To find where the lattice parameter b of Li3BrCl2 (Immm) equals 5.682 Å within 0.020 Å, we vary the share of Li replaced by Na and calculate each setting with PET-MAD-S 1.6 in UPET. We compute this quantity only at 0, 16.7, 50, 83.3 and 100 %.

A first calculation at 16.7 % gives 5.382 Å. This is too low, and a single run does not show which way to go, so we add a second run at 50 %, which gives 5.449 Å. The last step goes the right way but not far enough, so we continue to 100 %, which gives 5.735 Å. Drawing a straight line through the two latest results places the target at about 91 %. At the nearest setting, 83.3 %, we find 5.684 Å. With this value inside the tolerance around the target of 5.682 Å, the search concludes.